### Determining the biaxial strain in its plane that yields a target ionisation energy in Sb6Te8S (single layer)

At which biaxial strain in its plane does the ionisation energy of Sb6Te8S (single layer) come to 4.89 eV, within a tolerance of 0.01 eV? Calculations with TPSS, carried out in VASP, are used to answer this. The crystal structures used in these calculations had previously been relaxed with PBEsol. Runs were possible at 0, +0.8, +1.6 and +2.4 % only, and the discussion below is confined to these settings.

Beginning at +2.4 %, the first run returns 5.07 eV. The value obtained at the extreme setting used first is too high. This leaves only the settings on one side to be examined, beginning with +0.8 %, for which the calculation gives 4.96 eV. Drawing a straight line through the two most recent results, the target would be met at approximately −0.22 %. The calculation is therefore made at 0 %, the nearest available setting, and gives 4.89 eV. This lies within the tolerance, and the search therefore ends after three runs.